Search among 10 crystals of space group R-3m that contain copper for a shear modulus of 68.83 GPa within 2.00 GPa, calculating one candidate at a time with EAM in LAMMPS.

From earlier calculations, the candidates have the following volumes per atom.

\begin{tabular}{lr}
\hline
candidate & volume per atom (Å³) \\
\hline
CoCu2Ag & 13.4 \\
Co2NiCu & 11.2 \\
Cu6Au & 12.8 \\
Co5Cu3 & 11.4 \\
Al2Cu5Pt & 12.9 \\
CoCu3 & 11.7 \\
Mg2Cu3Au & 16.1 \\
CoNi2Cu2 & 11.3 \\
CoNi2Cu & 11.2 \\
Cu3Ag2 & 14.4 \\
\hline
\end{tabular}

Earlier results for crystals of space group R-3m that contain copper show that those with a larger volume per atom mostly have a lower shear modulus. This guides the choice.

First candidate: Co5Cu3, shear modulus 62.24 GPa. That is too low, so the next candidate has a smaller volume per atom: Co2NiCu, with 11.2 Å³. It gives 67.85 GPa. This is the crystal sought, found after two runs.